### Among crystals that contain copper: which crystal has the band gap we need

Our candidates are 13 crystals that contain copper. The goal is a band gap of 2.364 eV, within 0.100 eV. Each calculation uses HSE06 in VASP and covers one crystal. We did not relax the structures with the same method. That step was done with PBE+D3(BJ).

The table below gives the known mean atomic mass of each candidate.

```
candidate  structure  mean atomic mass (u)
CuCl        P4_2/ncm                    49
Cu2BiSbS4     P2_1/m                    73
Cu2BiSbO4     P2_1/m                    65
YCuS2           Pnma                    54
GaCuCl4         Cmmm                    46
AlCuCl4         Cmmm                    39
CuAuO4F2          C2                    45
KCuH2O2           C2                    23
CuBr          P4/nmm                    72
InCuCl2F2       P4mm                    48
CuAgCl2        P-4m2                    61
CuBiSe2         P3m1                   108
CuBiSbCl        P3m1                   107
```

Among crystals that contain copper, a higher mean atomic mass mostly goes with a smaller band gap, according to earlier results. That helps us pick the next candidate. First up is CuBiSbCl, with a band gap of 0.970 eV. The result is too low. We move to a lower mean atomic mass and take Cu2BiSbS4 (73 u). It gives 1.244 eV. This is too low, so we go to a crystal with a lower mean atomic mass. That is CuCl, with 49 u. Its result is 3.695 eV. Draw a straight line through the last two results. It reaches the target near a mean atomic mass of 62 u. The closest remaining candidate is CuAgCl2 (61 u), and it gives 2.350 eV. That is close enough to 2.364 eV. This crystal is the one we wanted.